### The thickness of a film with (11-20) faces at which BN (wurtzite) reaches a chosen mean nearest-neighbour distance

Using LDA in the unnamed code, we calculate the mean nearest-neighbour distance of BN (wurtzite) at several values of the thickness of a film with (11-20) faces until it reaches 1.4477 Å, within 0.0020 Å. Here the available settings are 3.8, 5.1, 6.4 and 7.7 Å, and results exist for no others.

We begin at 6.4 Å and obtain 1.4792 Å. Since the result is too high and a single point gives no direction, a second run at 5.1 Å is needed. It yields 1.4516 Å. The value moved the right way but not far enough. A run further on, at 3.8 Å, gives 1.4467 Å. With this result inside the tolerance, the search is finished.